The goal is a minimum direct gap of 3.98 eV, to within 0.10 eV, among 12 crystals that contain tantalum. Candidates are calculated one after another with r2SCAN in VASP. Earlier calculations give the following mean nearest-neighbour distances for the candidates.

| candidate | structure | mean nearest-neighbour distance (Å) |
|---|---|---|
| TaRuAs | half-Heusler | 2.5721 |
| BaTaNO2 | P4/mmm | 2.2225 |
| LuTa3O9 | P2_1/m | 1.9584 |
| TaSn2BiO6 | R-3 | 2.1026 |
| Ta2O5 | Pmmn | 1.9160 |
| Lu3Y3Ta2O14 | C2 | 2.0846 |
| K6TaNbSe8 | R3 | 2.7515 |
| YTaSiGeO8 | I-4m2 | 1.7705 |
| LiTaO3 | P6_322 | 2.0074 |
| LuTa2AlO8 | P2 | 1.9338 |
| Sr3Ta2O8 | R-3m | 1.9930 |
| TaAgN2 | R-3m | 2.0975 |

Guide for the choice: in earlier results for crystals that contain tantalum, the minimum direct gap was mostly smaller where the mean nearest-neighbour distance was larger.

The calculation for Ta2O5, the first candidate, yields 3.41 eV. The result is below the target. We move to a smaller mean nearest-neighbour distance and take YTaSiGeO8 (1.7705 Å), which gives 4.05 eV. The crystal fits the target 3.98 eV. The search is finished.